### Searching among films that contain arsenic for a target ionisation energy

We have 9 films that contain arsenic and want one with an ionisation energy of 3.1 eV, give or take 0.1 eV. The ionisation energy is calculated with PBEsol, using VASP 6.6.1, for one crystal at a time. The following table gives the mean nearest-neighbour distance for each candidate, as obtained in earlier calculations.

```
candidate        crystal structure    film  mean nearest-neighbour distance (Å)
Na2Mg2SbAs(110)               Pmma   6.7 Å                                 2.78
Zr4As4C(100)                I4/mmm   4.6 Å                                 2.42
CoAs2(010)                  P2_1/c  11.6 Å                                 2.27
Al4InAs2P3(100)               Imm2   4.0 Å                                 2.34
In2AsP(110)                  I-42d   4.2 Å                                 2.52
AlGaSbAs(11-20)                R3m  10.5 Å                                 2.50
NaMgAs(001)                 P4/nmm  14.2 Å                                 2.82
NaSrAs(10-10)                P-62m  20.2 Å                                 3.01
Al2GaAs2P(100)                Imm2   5.9 Å                                 2.40
```

Earlier results for films that contain arsenic suggest a trend: a larger mean nearest-neighbour distance usually comes with a lower ionisation energy. The choice of candidates follows this trend.

We begin with Al2GaAs2P(100), which gives 5.3 eV. Too high. We therefore choose NaSrAs(10-10), with a larger mean nearest-neighbour distance of 3.01 Å, and obtain 2.8 eV. Since we are below the target, we move to a smaller mean nearest-neighbour distance. The candidate is NaMgAs(001) (2.82 Å), and it gives 3.0 eV. This crystal meets the target of 3.1 eV within the tolerance, so it is the one we were looking for. The search took three runs.